At which biaxial strain in the (110) plane does the density of AuPd3 (Cu3Au type) come to 13.86 g/cm³, within 0.02 g/cm³? We find out with r2SCAN in VASP 6.6.1. We restrict the search to the settings we can compute, which are -2, -1, 0, +1 and +2 %.

Run one uses 0 % and yields 13.73 g/cm³.

Our current result is too low. Because stretching a crystal usually lowers its density, we choose -1 % next. That run gives 13.85 g/cm³.

We are within the tolerance now, and the search stops after two runs.